## Searching crystals that contain strontium for a wanted value of band gap

The target was a band gap of 0.492 eV, with a tolerance of 0.100 eV, and the candidates were 11 crystals that contain strontium. Each run used r2SCAN in VASP and covered a single candidate. From earlier calculations, the mean nearest-neighbour distance was available for all candidates, as shown here.

```
candidate            mean nearest-neighbour distance (Å)
SrGaAg2 (R-3m)                                    2.8278
Sr2TiRuO6 (Fm-3m)                                 2.1168
Sr2TiO4 (I4/mmm)                                  2.1125
Sr2HfNbO6 (P4/mmm)                                2.1974
SrBiO3 (C2/m)                                     2.2192
Sr3ZrSn2O9 (P4/mmm)                               2.2061
SrLaAuSi3 (Amm2)                                  2.6773
BaSrCaWO6 (I-4)                                   2.1169
Sr3Nb2O8 (R-3m)                                   1.9878
SrGaSn (P6_3/mmc)                                 2.9371
SrTiAl2O6 (P4/mmm)                                1.9599
```

For crystals that contain strontium, earlier results indicated that a larger mean nearest-neighbour distance mostly went with a smaller band gap. We used this to choose among the candidates. The search started with Sr3Nb2O8. Its band gap was 4.936 eV. Since the last result was too high, a candidate with a larger mean nearest-neighbour distance was taken. For SrGaAg2 (2.8278 Å), 0.000 eV was obtained. From the last two results, a linear estimate gave a mean nearest-neighbour distance of about 2.7441 Å. Of those not yet calculated, SrLaAuSi3 was nearest at 2.6773 Å. It gave 0.000 eV. The last value fell short of the target, so SrBiO3, with its smaller mean nearest-neighbour distance of 2.2192 Å, was calculated next, giving 0.557 eV. With the value inside the tolerance around the target of 0.492 eV, this crystal was the answer, found after four runs.